**Mean nearest-neighbour distance of WMoSi4 (P2) as a function of biaxial strain in the (001) plane**

Calculations with PBEsol in VASP 6.6.1 were used to find the biaxial strain in the (001) plane that brings the mean nearest-neighbour distance of WMoSi4 (P2) to 2.575 Å within 0.003 Å. Calculations are available only at -1, 0, +1 and +2 %.

A first run was made at 0 %. It gives 2.555 Å.

It is known that stretching a crystal usually moves its atoms apart. As the value so far is too low, the next run used +1 % and yielded 2.574 Å.

With this result inside the tolerance, the search is complete. It required two runs.